At which number of layers does the band gap of MoSe2 (R3m) reach 0.83 eV, within 0.04 eV? Calculations with LDA in VASP answer this. The crystal structures were relaxed beforehand with another method, PBE+D3(BJ). Only the values 1, 2, 3 and 5 layers can be sampled in the calculations.

A first run at 1 layer yields 1.56 eV.

Run one used the outermost setting, and the value came out too high. The remaining settings are all on one side. The search moved to 2 layers. This run gave 1.04 eV.

The last step went the right way but not far enough. The next run is at 5 layers, further on, and gives 0.68 eV.

Since the target falls between the values at 2 layers and 5 layers, the next run is at 3 layers. It gives 0.86 eV.

The result is within the tolerance, so the search stops. In total we made four runs.